Using GPAW with PBEsol, I went through 12 crystals of space group Immm one at a time to find one with a maximum atomic spin moment of 0.651 μB, within 0.100 μB.

Here is the volume per atom for each candidate, taken from earlier calculations.

| candidate | volume per atom (Å³) |
|---|---|
| Ti3TaO8 | 10.77 |
| Al3CoNiRh | 12.22 |
| Ti2CrN3 | 9.04 |
| Sc2MnS3 | 16.75 |
| CrAlF5 | 12.01 |
| Ni3Pd2 | 12.26 |
| NbVSn2O8 | 11.57 |
| BaY2FeO5 | 13.42 |
| CoMo3 | 14.22 |
| ScMn2S3 | 16.41 |
| ScCrF5 | 14.25 |
| AlCo2Rh | 12.06 |

Past results on crystals of space group Immm point one way. A larger volume per atom usually comes with a larger maximum atomic spin moment, and that helps decide what to try.

1. Al3CoNiRh goes first and comes out at 0.472 μB.
2. That's too low, so next is a crystal with a larger volume per atom: BaY2FeO5, at 13.42 Å³. It gives 2.775 μB.
3. A straight line through the last two results puts the target at a volume per atom of about 12.31 Å³. Among the remaining candidates, Ni3Pd2 comes nearest, at 12.26 Å³. It gives 0.793 μB.

Nothing found after three runs. The goal was 0.651 μB, and the results point to a volume per atom somewhere between 12.22 Å³ and 12.26 Å³. No candidate left to try sits in that range. The nearest value came from Ni3Pd2, with 0.793 μB.